The task is to find the strain along [100] under uniaxial stress at which the density of PdPtSi (Amm2) reaches 12.69 g/cm³, within 0.01 g/cm³. We answer it with r2SCAN calculations in VASP. Here the available settings are -1.5, 0, +1.5 and +3 %, and results exist for no others.

We begin at 0 % and obtain 12.72 g/cm³.

We know that stretching a crystal usually lowers its density. With the value so far too high, this tells us to continue with +1.5 %, and that run yields 12.69 g/cm³.

With this result inside the tolerance, the search is finished.